For Li3AgH8N4 (I-4), the biaxial strain in the (001) plane is varied until the density comes within 0.01 g/cm³ of 2.23 g/cm³, with each setting calculated in SIESTA 5.4.2 at the AM05 level. The available settings are limited to -3, -1.5, 0, +1.5 and +3 %, and no runs are possible at other values.

The search is started at 0 %, where 2.33 g/cm³ is found. The value obtained so far is too high. Since stretching a crystal usually lowers its density, the next run is made with +3 %, which gives 2.23 g/cm³. This is within the tolerance around the target of 2.23 g/cm³, and the search is ended after two runs.